Among 9 crystals with the Heusler structure that contain palladium, which one has a minimum optical phonon frequency of 142.04 cm⁻¹, to within 3.00 cm⁻¹? Candidates are calculated one after the other with PET-MAD-S 1.6 in UPET.

For all candidates, the mean nearest-neighbour distance has already been calculated. The values are collected below.

```json
[
  {"candidate": "LiPd2Sn", "mean nearest-neighbour distance (Å)": 2.727},
  {"candidate": "LiIn2Pd", "mean nearest-neighbour distance (Å)": 2.840},
  {"candidate": "Hf2ZnPd", "mean nearest-neighbour distance (Å)": 2.848},
  {"candidate": "LiGaPd2", "mean nearest-neighbour distance (Å)": 2.601},
  {"candidate": "LiPd2Ge", "mean nearest-neighbour distance (Å)": 2.610},
  {"candidate": "Ag2PdSn", "mean nearest-neighbour distance (Å)": 2.852},
  {"candidate": "LiGa2Pd", "mean nearest-neighbour distance (Å)": 2.649},
  {"candidate": "Zr2ZnPd", "mean nearest-neighbour distance (Å)": 2.884},
  {"candidate": "LiCdPd2", "mean nearest-neighbour distance (Å)": 2.720}
]
```

Earlier results for crystals with the Heusler structure that contain palladium show that those with a larger mean nearest-neighbour distance mostly have a lower minimum optical phonon frequency. This relation is used to guide the choice of candidates.

The first calculation is carried out for Ag2PdSn and yields a minimum optical phonon frequency of 94.38 cm⁻¹.

Since the result falls short of the target, the next candidate should have a smaller mean nearest-neighbour distance. LiGa2Pd, at 2.649 Å, is selected and yields 135.81 cm⁻¹.

A linear estimate from the two most recent results puts the target near a mean nearest-neighbour distance of 2.618 Å. The nearest remaining candidate is LiPd2Ge (2.610 Å), which yields 118.37 cm⁻¹.

The result for LiPd2Ge moved away from the target, contrary to the rule of thumb, which shows that the mean nearest-neighbour distance is not the only factor. The search continues. Since the result falls short of the target, the next candidate should have a smaller mean nearest-neighbour distance. LiGaPd2, at 2.601 Å, is selected and yields 141.51 cm⁻¹.

With this result the search is complete after four runs. The crystal matches 142.04 cm⁻¹ within the tolerance.